Among 11 crystals of space group P4/mmm, I looked for one with a mean nearest-neighbour distance of 2.1733 Å (within 0.0400 Å), calculating candidates one by one with PET-MAD-S 1.6 in UPET 0.3.1.

For guidance, the table gives the known mean atomic mass of every candidate.

| candidate | mean atomic mass (u) |
|---|---|
| Cd2SbI | 118.4 |
| Pb2SbI | 165.8 |
| GaAlN2 | 31.2 |
| InPt5P | 160.2 |
| K2TaNbO6 | 44.8 |
| LiSbS2 | 48.2 |
| Cs2PdCl4 | 73.4 |
| BaHfAl2O6 | 46.6 |
| LiCuCl2 | 35.3 |
| ZnHgS2 | 82.5 |
| Ni2SO | 41.4 |

Among crystals of space group P4/mmm, a higher mean atomic mass has generally gone together with a larger mean nearest-neighbour distance in earlier results. The selection here is guided accordingly.

1. The first candidate is InPt5P, with a calculated mean nearest-neighbour distance of 2.5462 Å.
2. The value is too high. Moving to a lower mean atomic mass, the next candidate was Cd2SbI, with 118.4 u, and it gave 3.0646 Å.
3. This result for Cd2SbI runs against the expected trend, so the mean atomic mass cannot be relied on entirely. Since the result is above the target, I chose a crystal with a lower mean atomic mass, namely GaAlN2 (31.2 u), which gave 2.0643 Å.
4. Draw a straight line through the last two points. It reaches the target at a mean atomic mass of roughly 40.7 u. Ni2SO, at 41.4 u, is the closest match left. It gives 2.1858 Å.

Ni2SO meets the target with 2.1858 Å, after four runs.